Which of 9 crystals of four elements has a band gap of 0.56 eV, within 0.10 eV? Candidates are calculated one at a time with LDA in GPAW 26.7.0. The crystal structures had been relaxed beforehand with a different method, PBE.

For all candidates, the mean atomic mass is known in advance, as listed below.

| candidate | structure | mean atomic mass (u) |
|---|---|---|
| Si2GeSn3N8 | Pm | 42.6 |
| Hf2Ti3Mo3N8 | Pm | 56.3 |
| NiCuPdSn | F-43m | 86.8 |
| MgZnSeS | P3m1 | 50.2 |
| AlIn2Cu3O6 | C2/m | 45.3 |
| TiNiPt2Si4 | Pm | 76.1 |
| LaScSi2O7 | C2 | 32.0 |
| LaAl2BiO6 | P4/mmm | 49.8 |
| CaCdAsBr | Pmm2 | 76.8 |

The choice of candidates is guided by earlier results for crystals of four elements. In these, the band gap is mostly smaller when the mean atomic mass is higher. The first calculation, for Si2GeSn3N8, gives 0.94 eV. This result is too high, so the next candidate should have a higher mean atomic mass. It is AlIn2Cu3O6, with a mean atomic mass of 45.3 u, and gives 0.62 eV. This crystal is the one that was sought. Its value matches the target of 0.56 eV within the tolerance.